The question addressed here is at which share of In replaced by Ga the density of MgZn2In2O6 (R3m) reaches 5.30 g/cm³, within 0.02 g/cm³. It is answered by PBEsol calculations in VASP 6.6.1. The available runs are restricted to 0, 25, 50, 75 and 100 %, and no intermediate settings can be computed.

The search begins at 25 %, where the value is 5.59 g/cm³. This exceeds the target. To establish which way the value changes, a second run is made at 0 %, with the result 5.70 g/cm³. A straight line through the last two runs reaches the target at about 91 %. The nearest available setting, 100 %, gives 5.30 g/cm³. The result is within the tolerance, so the search is complete after three runs.